The aim is to find the biaxial strain in the (001) plane at which GaSb (zinc blende) has a mean nearest-neighbour distance of 2.6497 Å, within 0.0020 Å. Method: PBEsol in Quantum ESPRESSO. The available settings are -2, -1, 0, +1 and +2 %, and no others can be run.

At 0 % the result is 2.6449 Å.

The value so far is too low. Since stretching a crystal usually moves its atoms apart, the next setting is +2 %. It gives 2.6644 Å.

The results at 0 % and +2 % bracket the target. At +1 %, between the two, the result is 2.6550 Å.

The search ends without a match. The target of 2.6497 Å falls between the results for 0 % and +1 %, which are adjacent settings, and both miss the tolerance. 0 % comes closest at 2.6449 Å. Linear interpolation puts the target near +0.5 %.